Target: an effective hole mass of 1.1 mₑ, within 0.1 mₑ. Candidates: 10 crystals that contain magnesium. Method: r2SCAN in VASP 6.6.1, one candidate at a time. The following table gives the known minimum direct gap of the candidates. All values are from earlier calculations.

```
candidate          minimum direct gap (eV)
KMgBiH6 (P3m1)                         3.3
K2MgI4 (I4/mmm)                        3.5
MgZn2CdS4 (I-42m)                      2.6
MgCdSnS3 (P3m1)                        1.5
LaMgPO (R-3m)                          2.4
Ba2MgB2O6 (R-3m)                       5.6
MgBeCd2Te4 (P3m1)                      1.7
Ca2MgSe3 (P-3m1)                       3.5
MgCdC2S6 (R-3)                         1.6
Mg4Te2SeS (C2/m)                       1.0
```

The choice follows a trend seen in earlier results for crystals that contain magnesium. When the minimum direct gap is larger, the effective hole mass is mostly larger too.

Candidate 1 is Ba2MgB2O6, with a result of 1.3 mₑ.

Too high. We pick a candidate with a smaller minimum direct gap, K2MgI4 (3.5 eV). The result is 1.3 mₑ.

Above the target, so we move to a smaller minimum direct gap. MgZn2CdS4 has 2.6 eV and gives 0.5 mₑ.

A straight line through the last two results points to a minimum direct gap of about 3.3 eV. So KMgBiH6, with 3.3 eV, is next. This gives 1.1 mₑ.

The search is complete. This is the crystal it was looking for.